This search finds the pressure for which Na2AlBC2 (P-6m2) reaches a maximum zone-centre phonon frequency without LO shift of 965.4 cm⁻¹, with a tolerance of 3.0 cm⁻¹. Runs use PBEsol in VASP 6.6.1. Calculations can be set up at 0, 2, 4 and 6 GPa and at no other settings.

Starting at 0 GPa gives 949.1 cm⁻¹. The opening run at the end of the available range fell short of the target. With one side excluded, 2 GPa is tried next. It gives 966.8 cm⁻¹. That meets the target within the tolerance. The search stops here after two runs.